The task is to find out at which biaxial strain in the (110) plane the maximum zone-centre phonon frequency without LO shift of ZrSiO4 (I4_1/amd) equals 986.20 cm⁻¹, within 4.00 cm⁻¹, using calculations with PBEsol in the unnamed code. For this question, the runs are limited to 0, +1.5, +3 and +4.5 %. Other settings cannot be computed here.

The first run, at 0 %, gives 994.16 cm⁻¹.

Here is what we know so far: the first run used the end of the range, and its value is too high. The remaining settings all lie on one side of it. Trying +3 % next, we get 949.50 cm⁻¹.

Between 0 % and +3 % the value passes the target, so we run at +1.5 % next and get 971.93 cm⁻¹.

Neither 0 % nor +1.5 % gets within the tolerance, even though the target of 986.20 cm⁻¹ lies between their results and no setting lies between them. We take 0 % as the closest, with 994.16 cm⁻¹. For a rough idea, a straight line between the two results meets the target at about +0.5 %.